The aim is to establish, by PBE+D3 calculations in CP2K 2026.2, the pressure at which the volume per atom of CdSiN2 (R3m) equals 12.4 Å³ to within 0.1 Å³. For this study, calculations are possible at 0, 4, 8 and 16 GPa and at no other setting.

Starting at 8 GPa, the value obtained is 11.7 Å³.

Because pressure lowers the volume per atom, a value that is too low points towards 0 GPa. That setting is run next and yields 12.4 Å³.

That is close enough to the target, and the search stops at this point.